# Searching crystals that contain rhenium for a wanted density

Goal: a density of 4.7 g/cm³, within 0.5 g/cm³, among 11 crystals that contain rhenium. The density comes from PBEsol calculations in Quantum ESPRESSO, one candidate at a time.

The candidates and their known mean atomic masses are:

```
candidate  structure  mean atomic mass (u)
CsReO4      I4_1/amd                  63.9
ReW2MoO12       P4mm                  52.6
NbReSi         P-62m                 102.4
ReMo3          Pm-3n                 118.5
HfVRe           Imma                 138.5
TiRePb2O6      Fm-3m                  74.4
Os7Re          P-6m2                 189.7
ReW3           Pm-3n                 184.4
Sr2TiReO6      Fm-3m                  50.5
YTaZnRe        F-43m                 130.4
LiAuRe2O8        I-4                  58.7
```

The choice is guided by earlier results for crystals that contain rhenium. In these, crystals with a higher mean atomic mass mostly also have a higher density.

First candidate: YTaZnRe, with a density of 12.2 g/cm³. Above target. The next choice is CsReO4, with a lower mean atomic mass of 63.9 u, giving 5.0 g/cm³. With this, the crystal that meets the target of 4.7 g/cm³ is found, and the search ends.